Which of 11 germanium-doped crystals that contain nitrogen has a substitution energy of 1.043 eV, within 0.100 eV? We answer this one candidate at a time. Each calculation uses SevenNet-l3i5 in SevenNet.

The changes in volume per atom below are taken from earlier calculations, one per candidate.

\begin{tabular}{lrrr}
\hline
candidate & crystal structure & defect & change in volume (\%) \\
\hline
YSc2N3 & Cmcm & Ge-doped, cell of 24 atoms & 5.3 \\
TaNO & C2/m & Ge-doped, cell of 36 atoms & -1.2 \\
Sc2InN3 & Immm & Ge-doped, cell of 30 atoms & 4.6 \\
MgCN2 & R-3m & Ge-doped, cell of 64 atoms & 3.5 \\
Hf3N4 & I-43d & Ge-doped, cell of 28 atoms & 5.8 \\
Al2InN3 & P3m1 & Ge-doped, cell of 36 atoms & 0.6 \\
ScAlGa2N4 & P-42m & Ge-doped, cell of 32 atoms & 0.7 \\
Y2C3N6 & C2/m & Ge-doped, cell of 33 atoms & 2.1 \\
MgSiN2 & Pna2\_1 & Ge-doped, cell of 32 atoms & 7.3 \\
Al3AsN2 & Imm2 & Ge-doped, cell of 30 atoms & 0.1 \\
InN & zinc blende & Ge-doped, cell of 32 atoms & 4.1 \\
\hline
\end{tabular}

The choice rests on earlier results for germanium-doped crystals that contain nitrogen. There, a larger change in volume per atom mostly comes with a higher substitution energy. The first calculation is for Ge-doped ScAlGa2N4. It yields 2.675 eV. The result lies above the target. So we move to a smaller change in volume per atom. Ge-doped Al3AsN2, with 0.1 %, gives 1.109 eV. The result meets 1.043 eV. So this crystal is the answer.